The aim was a volume per atom of 24.917 Å³ for Zn2CdTeS2 (P3m1), within 0.030 Å³, by adjusting the biaxial strain in the (11-20) plane. All runs were PET-OMat-S calculations in UPET. The calculations can only be run at -1, -0.5, 0, +0.5 and +1 %.

I started at 0 %, which gave 25.063 Å³. Because stretching a crystal usually gives it more volume, a value that is too high tells you which side of the range to search. I therefore went to −1 % and got 24.797 Å³. A linear estimate from the last two points puts the target at roughly −0.55 %, so the next run was at −0.5 %, the closest available setting, giving 24.928 Å³. That falls within the tolerance, so no further runs were needed.